Search over biaxial strain in the (0001) plane for a chosen volume per atom in WMoS4 (P-6m2)

The volume per atom of WMoS4 (P-6m2) is to be brought to 17.685 Å³ (tolerance 0.030 Å³) by varying the biaxial strain in the (0001) plane. Each run uses PET-OMat-S+D3(BJ) in UPET. Settings that can be run are limited to -1, -0.5, 0, +0.5 and +1 %.

Starting at +1 %, the result is 17.832 Å³. So far the value is too high. The next run uses 0 %, chosen because stretching a crystal usually gives it more volume. It gives 17.558 Å³. The last two runs, joined by a straight line, put the target near +0.46 %. At +0.5 %, the nearest setting, the result is 17.693 Å³. The target was 17.685 Å³, and this result is within tolerance. Done.